# Screening crystals that contain vanadium for a given formation energy

Which of 10 crystals that contain vanadium has a formation energy of −1.4431 eV/atom, within 0.0900 eV/atom? To answer this, candidates are calculated one after another using PBE in VASP.

Each candidate's mean atomic mass is known beforehand and is given in the table below.

```
candidate         mean atomic mass (u)
Cs2VBiO4 (C2)                     73.7
V6PdSi (Pm-3)                     55.0
VCoAs (Pnma)                      61.6
NbVO4 (P-4m2)                     34.6
Na2VNiO4 (C2/m)                   27.5
VBrO2 (P4/mmm)                    40.7
Zr4V4ReW3 (C2/m)                 108.9
HfTiVN3 (Imm2)                    53.2
HfTi2VO8 (Cm)                     37.8
VFe6Ge6 (P6/mmm)                  63.2
```

The choice is guided by earlier results for crystals that contain vanadium, in which a higher mean atomic mass usually accompanies a higher formation energy. The first candidate is VBrO2, whose formation energy comes out at −1.6231 eV/atom. Since the result is below the target, HfTiVN3 is chosen next for its higher mean atomic mass of 53.2 u. Its result is −1.4734 eV/atom. The result is within tolerance of the target, which identifies this as the crystal sought.